The biaxial strain in the (001) plane at which the in-plane stress of ZrHf2TiN4 (Pmm2) attains -8.6 GPa, to within 1.0 GPa, is to be determined. For this purpose, calculations are carried out with PBE using VASP 6.6.1. The settings open to calculation are restricted to -2, -1, +1 and +2 %.

A first calculation is made at +1 %, giving 5.0 GPa. Because the current result is too high and more stretching needs more tensile stress, the search proceeds to -1 %. The value found there is -5.3 GPa. A straight line through the last two runs reaches the target at about -1.6 %. The nearest available setting is -2 %, which gives -11.1 GPa. The target of -8.6 GPa lies between the results for the neighbouring settings -2 % and -1 %, but neither result falls within the tolerance. The closest is obtained at -2 %, with -11.1 GPa. A linear interpolation between the two results reaches the target at about -1.6 %.